This section determines, by LAK calculations in VASP, the biaxial strain in the (110) plane that brings the volume per atom of YGaN2 (P-4m2) to 15.194 Å³ within 0.010 Å³. Only the settings -0.75, 0, +0.75 and +1.5 % can be computed.

A first calculation at 0 % returns 15.063 Å³. Present result: too low. Relevant relation: stretching a crystal usually gives it more volume. Next setting: +0.75 %. Result at +0.75 %: 15.124 Å³. A straight line through the two most recent runs puts the target at roughly +1.61 %. The next run uses +1.5 %, the closest possible setting, and yields 15.190 Å³. With this result the target of 15.194 Å³ is reached within the tolerance, and the search stops.